## Screening crystals that contain gold for a given Young's modulus

Which of 13 crystals that contain gold has a Young's modulus of 51 GPa, within 3 GPa? To answer this, the Young's modulus is computed with EAM, using LAMMPS, for one candidate at a time.

The table below lists the mean nearest-neighbour distance of each candidate, taken from earlier calculations.

```
candidate           mean nearest-neighbour distance (Å)
Co3Au (Cu3Au type)                                 2.61
Au5Mo (P-3m1)                                      2.77
AuPd2Pt12 (C2/m)                                   2.76
FeAu3 (C2/m)                                       2.75
Au3Pb (Cu3Au type)                                 3.05
FeCo2Au4 (R-3m)                                    2.67
AgAu2PdPt2 (Amm2)                                  2.77
Au5Pd3 (I4/mmm)                                    2.83
Ag2Au7 (P-31m)                                     2.86
Cu9Au2Pt (P-3m1)                                   2.60
Fe6AuPt (P4/mmm)                                   2.58
Fe2Co3Au3 (P-4m2)                                  2.62
AgAu3Pt (P1)                                       2.79
```

Among crystals that contain gold, a larger mean nearest-neighbour distance has mostly gone with a lower Young's modulus in earlier results, and the search makes use of this. The search begins with Fe2Co3Au3, and the calculation gives 123 GPa. This is too high, so the next candidate should have a larger mean nearest-neighbour distance: Ag2Au7, with 2.86 Å. It gives 86 GPa. The result lies above the target, so the search turns to Au3Pb, whose mean nearest-neighbour distance of 3.05 Å is larger. Its calculated value is 51 GPa. The target is reached with Au3Pb, at 51 GPa. In total, three runs were needed.